Adjusting biaxial strain in the (001) plane to reach a target strain normal to the plane for TiSi2 (Fddd)

PET-OMAD-S calculations in UPET are used to find the biaxial strain in the (001) plane at which TiSi2 (Fddd) has a strain normal to the plane of 0.870 %, to within 0.080 %. Runs are limited to -2.4, -1.2, +1.2 and +2.4 %.

Starting at +1.2 %, the result is −0.375 %. The value so far is too low. Since a crystal that is stretched in a plane usually gets thinner across it, the next setting is −2.4 %, which gives 0.838 %. This meets the target within the tolerance, and no further runs are needed.